# Searching crystals of space group Pmm2 that contain palladium for a crystal with the wanted Debye temperature

The task is to find, among 12 crystals of space group Pmm2 that contain palladium, one whose Debye temperature is 250.33 K, within 4.00 K. I calculate candidates one by one with EAM in LAMMPS 22 Jul 2025. For each candidate, the mean atomic mass is already known. The table gives it.

| candidate | mean atomic mass (u) |
|---|---|
| Co3NiPdPt | 89.5 |
| FeNi2Pd | 69.9 |
| AgAuPd2 | 129.4 |
| Fe3Co4Pd4Pt | 85.3 |
| Fe4Ni2PdPt | 80.3 |
| Co3Ni2Pd3 | 76.7 |
| Fe3Ni4Pd4Pt | 85.3 |
| Ni2PdPt | 104.7 |
| Co2Ni2CuPd3 | 77.3 |
| Fe2PdPt | 103.3 |
| Fe2Co3Ni2Pd | 64.0 |
| Cu4AuPd3 | 96.3 |

Earlier results for crystals of space group Pmm2 that contain palladium show that those with a higher mean atomic mass mostly have a lower Debye temperature, and I use that to guide the choice.

First comes Co3Ni2Pd3. Its Debye temperature is 332.30 K. That is too high, so I take a crystal with a higher mean atomic mass next: Ni2PdPt, whose mean atomic mass is 104.7 u. It gives 238.67 K. A straight line through the last two results puts the target at a mean atomic mass of about 101.2 u. Of the crystals left, Fe2PdPt comes nearest (103.3 u), and it gives 250.23 K. It falls within the tolerance, so this crystal is the one, found after three runs.